Using r2SCAN in VASP, we went through 12 films that contain cobalt one candidate at a time, looking for one with a net spin moment per atom of 0.366 μB, within 0.090 μB. The geometries used throughout were relaxed beforehand with PBE, a different method from the one used for the properties.

We start from the density of states near the Fermi level values of the candidates, which earlier calculations have already provided.

| candidate | crystal structure | film | DOS within 0.2 eV of the Fermi level (states/eV per atom) |
|---|---|---|---|
| Co3Ni2PtIr2(100) | – | 10 Å, Pt at the surface | 0.93 |
| Co2PtRuSi4(100) | – | 9 Å, Pt at the surface | 0.35 |
| Co3Ni2RhIr2(100) | – | 10 Å, Rh at the surface | 0.99 |
| CoNi3Pd2(010) | Amm2 | 5.6 Å | 1.14 |
| CoAg(10-10) | R-3m | 3.9 Å | 0.75 |
| TiV3Co3Si2(110) | – | 12 Å, Ti at the surface | 0.35 |
| Co2NiIr(110) | Pmmm | 4.2 Å | 1.06 |
| AlCo3Ni2Ir2(100) | – | 10 Å, Al at the surface | 0.92 |
| CoSe2(001) | Pa-3 | 11.7 Å | 0.24 |
| FeCo(11-20) | WC type | 5.0 Å | 0.83 |
| Al2CoRh(110) | P4/mmm | 8.3 Å | 0.33 |
| MnFeCoPt(110) | P4mm | 6.1 Å | 0.54 |

Earlier results for films that contain cobalt show that those with a higher density of states near the Fermi level mostly have a larger net spin moment per atom, and we use this to guide the choice among them. First in line is FeCo(11-20). Its net spin moment per atom is 2.450 μB. This is too high, so we turn to a crystal with a lower density of states near the Fermi level: CoSe2(001), whose density of states near the Fermi level is 0.24 states/eV per atom. It gives 0.333 μB. This is close enough to 0.366 μB to satisfy the tolerance, and we take this crystal as the result.